At which biaxial strain in the (010) plane does the effective electron mass of MgHfSi2O7 (C2) reach 0.560 mₑ, within 0.010 mₑ? Calculations with PBE in the unnamed plane-wave code answer this. Calculations are available only at -2.4, -1.2, 0, +1.2 and +2.4 %.

The first result, at 0 %, is 0.623 mₑ. This is too high, and one run does not show which way to go, so a second run follows at -2.4 %. It gives 0.739 mₑ. By a straight line through the last two points the target lies at about +1.3 %. The run at +1.2 %, nearest to it, gives 0.563 mₑ. This is within the tolerance, so the search ends after three runs.